The question addressed is at which biaxial strain in the (0001) plane the minimum direct gap of B2PN (R3m) comes to 1.30 eV, within 0.01 eV. It is answered with PBE calculations in GPAW. The available settings are limited to -0.75, 0, +0.75 and +1.5 %.

The first run, at 0 %, gives 1.34 eV. The value exceeds the target. Since the direction is not known from a single run, a second run is made at +0.75 %, giving 1.30 eV. With this, 1.30 eV is reached within the tolerance, and no further setting is tried.